# Lattice parameter a of SnSiO4 (Pmmm) as a function of pressure

Target: a lattice parameter a of 2.904 Å ± 0.002 Å for SnSiO4 (Pmmm), by adjusting the pressure. Calculations: r2SCAN, VASP. Runs are only possible at the settings 0, 5, 10 and 20 GPa.

Starting at 0 GPa, the result is 2.947 Å. Pressure usually shortens the lattice parameters. With the value so far too high, the search continues at 5 GPa, which yields 2.936 Å. A straight line through the two latest runs hits the target near 19.5 GPa, so the next run is at 20 GPa. It gives 2.904 Å. The result lies within the tolerance, and the search ends after three runs.